To find the biaxial strain in its plane at which the mean nearest-neighbour distance of ZrSnSe4 (single layer) comes to 2.697 Å within 0.001 Å, we ran PBEsol calculations in VASP. Runs were only possible at -1, 0, +1 and +2 %.

At +1 %, the first calculation gave 2.692 Å. Because stretching a crystal usually moves its atoms apart and the last result was too low, the next setting followed directly: +2 %. Its run gave 2.698 Å. The target was met at +2 % with 2.698 Å. Exactly 2.697 Å would lie at about +1.83 %, interpolated between the runs.